The aim is to find the biaxial strain in the (010) plane at which the density of LuTaO4 (C2/c) reaches 9.818 g/cm³, within 0.010 g/cm³. Calculations with CHGNet 0.3.0 in the chgnet package answer this. Each calculation must use one of the settings -1.5, -1, -0.5 and 0 %. Settings outside this list are not available.

Starting at -0.5 %, the calculation returns 9.745 g/cm³. It is known that stretching a crystal usually lowers its density. With the current value too low, this fixes the side on which the next setting lies. The run at -1 % gave 9.796 g/cm³. The result moved toward the target without reaching it. A run further along, at -1.5 %, gives 9.845 g/cm³. The search ends without a setting that meets the target. The results for the neighbouring settings -1.5 % and -1 % enclose the target of 9.818 g/cm³. Both lie outside the tolerance. The better of the two is -1 %, which gives 9.796 g/cm³. Interpolating linearly between them gives about -1.22 % for the target.